Pressure required for a target Fermi velocity in NbW2Mo (Pm)

For NbW2Mo (Pm), the pressure is sought at which the Fermi velocity equals 7.546 ×10⁵ m/s to within 0.009 ×10⁵ m/s. The runs are done with PBE in GPAW 26.7.0. Runs are available only at 0, 2, 4 and 6 GPa.

At 0 GPa, the first result is 7.421 ×10⁵ m/s. An end-of-range setting was used first. Its value was too low, and only one direction was left open. The next run, at 2 GPa, gave 7.481 ×10⁵ m/s. A straight line through the last two runs reaches the target at about 4.2 GPa. The nearest available setting, 4 GPa, gives 7.540 ×10⁵ m/s. The value is close enough to the target, so no further run is needed. The search took three runs.